At which biaxial strain in the (0001) plane does the mean nearest-neighbour distance of Hf3Ti4N7 (R-3m) attain 2.191 Å, within a tolerance of 0.001 Å? This question is addressed by PET-MAD-S 1.6 calculations in UPET. In the present work, only the settings -0.8, 0, +0.8 and +1.6 % were accessible to calculation.

A first calculation is made at 0 %, giving 2.177 Å. The value obtained so far is too low. Since stretching a crystal usually moves its atoms apart, the next run used +1.6 %, which gave 2.191 Å. This falls within the tolerance, and the search is accordingly concluded.